## Search for a specified ionisation energy among films with (010) faces

Which of 8 films with (010) faces has an ionisation energy of 6.1 eV, to within 0.1 eV? To answer this, the ionisation energy is calculated for individual candidates in turn, using PBEsol in VASP 6.6.1. All crystal structures had been relaxed with r2SCAN before the present calculations were made.

Earlier calculations provide the band gap for each candidate. These values are given in the following table.

```
candidate        crystal structure    film  band gap (eV)
Al6SbAs3P2(010)                 Cm  12.1 Å            1.4
Pb5Se2S3(010)                 Immm   9.2 Å            0.9
CaCl2(010)                    Pnnm  13.0 Å            5.3
Sc2InN3(010)                  Immm   9.2 Å            1.1
Al2GaAs3(010)                 Imm2   6.1 Å            0.3
B4PN3(010)                      Cm   6.8 Å            1.1
AlBN2(010)                  Pmc2_1   5.0 Å            2.0
HfTiS4(010)                     Pc  18.6 Å            0.6
```

Earlier results for films with (010) faces show that those with a larger band gap mostly have a higher ionisation energy. This guides the choice of the next candidate.

The initial candidate is Sc2InN3(010), which gives 4.1 eV. With the result too low, a candidate with a larger band gap is selected, namely CaCl2(010) at 5.3 eV. It yields 7.8 eV. To lower the result, the next crystal has a smaller band gap: AlBN2(010), at 2.0 eV. Its calculation gives 6.1 eV. The search is therefore complete, with this crystal as the result after three runs.